# A target Sommerfeld coefficient among elemental crystals

Calculations with PBEsol+DMFT in w2dynamics 1.1.5 on the bands of Quantum ESPRESSO 7.5 are used to find which of 13 elemental crystals has a Sommerfeld coefficient of 2.5 mJ/(K²·mol of atoms). Candidates are taken one by one, and a deviation of up to 0.2 mJ/(K²·mol of atoms) is accepted. The structures come from an earlier relaxation with r2SCAN. DMFT describes the paramagnet at 600 K. For each candidate, the quasiparticle mass enhancement is already known from previous calculations. The table lists these values.

```
candidate,structure,mass enhancement
Nb,hcp,1.128
Pd,R-3m,1.303
Mo,bcc,1.103
Nb,fcc,1.137
V,bcc,1.359
Ru,Fmm2,1.194
Pd,bcc,1.219
Ti,bcc,1.319
Mo,fcc,1.132
Ti,Ibam,1.207
Nb,Fd-3m,1.108
Ru,bcc,1.462
Nb,bcc,1.118
```

The search relies on a trend seen in earlier results for elemental crystals. Those with a larger quasiparticle mass enhancement mostly have a larger Sommerfeld coefficient.

1. First comes Ti (Ibam), with a Sommerfeld coefficient of 3.4 mJ/(K²·mol of atoms).
2. Too high. The search moves to a smaller quasiparticle mass enhancement and takes Mo (fcc) (1.132). Its result is 3.4 mJ/(K²·mol of atoms).
3. Since the value is too high, Mo (bcc) is chosen next for its smaller quasiparticle mass enhancement, 1.103. It gives 1.5 mJ/(K²·mol of atoms).
4. A straight line through the last two results puts the target at a quasiparticle mass enhancement of about 1.118. Of the remaining candidates, Nb (bcc) comes nearest, with 1.118, and gives 3.9 mJ/(K²·mol of atoms).
5. The value lies above the target, so the next candidate needs a smaller quasiparticle mass enhancement. Nb (Fd-3m), with 1.108, gives 2.4 mJ/(K²·mol of atoms).

The result meets the target value 2.5 mJ/(K²·mol of atoms). This crystal is the one sought, found after five runs.